Which of 10 films with (100) faces has an electron affinity of 3.250 eV, within 0.060 eV? The electron affinity is calculated for one candidate at a time with PBEsol in GPAW.

As a starting point, the table below gives the band gap of each candidate, taken from earlier calculations.

| candidate | crystal structure | film | band gap (eV) |
|---|---|---|---|
| Tl2FeGeTe4(100) | I-42m | 8.2 Å | 0.28 |
| SnPb2TeSe2(100) | Imm2 | 4.4 Å | 0.95 |
| YNbO4(100) | P2_1 | 5.1 Å | 2.77 |
| ZnHg2Te2Se(100) | Imm2 | 4.4 Å | 1.29 |
| ZrGeO4(100) | I-4m2 | 3.8 Å | 3.27 |
| In3Sb2As(100) | I-4m2 | 9.1 Å | 0.61 |
| Al4GaAs5(100) | Imm2 | 6.0 Å | 0.22 |
| NaNiO2(100) | C2/m | 5.0 Å | 0.24 |
| MgSiO3(100) | C2/m | 15.5 Å | 3.31 |
| ZnCd2SeS2(100) | Imm2 | 8.1 Å | 1.72 |

Earlier results for films with (100) faces show a tendency for the electron affinity to be smaller when the band gap is larger. This is used to guide the selection. Starting with YNbO4(100), we obtain an electron affinity of 4.011 eV. The result lies above the target. Moving to a larger band gap, we calculate MgSiO3(100) (band gap 3.31 eV) and find 3.261 eV. This crystal is therefore the one that was sought, and the search ends after two runs.